Finding the pressure that gives CuH4C5SN3 (P2_1) a target minimum direct gap

The question here is at which pressure the minimum direct gap of CuH4C5SN3 (P2_1) reaches 1.151 eV, within 0.007 eV. We answer it with PBE+D3(BJ) calculations in VASP 6.6.1. You can choose from 0, 2, 4 and 6 GPa. Other settings cannot be run.

The first run, at 0 GPa, gives 1.283 eV. With the first run at the end of the range already too high, every remaining candidate lies on one side. The workflow picks 4 GPa and obtains 1.177 eV. Still short of the target after a step in the right direction. At 6 GPa, further along, the value is 1.152 eV. This meets the target within the tolerance. The search took three runs in total.